## Search for the biaxial strain in the (0001) plane that gives PdSb (NiAs type) a target density

The question is at which biaxial strain in the (0001) plane the density of PdSb (NiAs type) reaches 9.223 g/cm³, within 0.010 g/cm³. Calculations with PET-OMAD-S in UPET answer it. No runs can be made at settings other than 0, +1, +2 and +3 %.

A first run at 0 % gives 9.393 g/cm³.

The last result was too high. It follows from physics that stretching a crystal usually lowers its density. The search accordingly proceeds to +2 %. The run gives 9.218 g/cm³.

The target of 9.223 g/cm³ is met within the tolerance. The search stops here.

Interpolation between the runs places the exact value of 9.223 g/cm³ at about +1.94 %.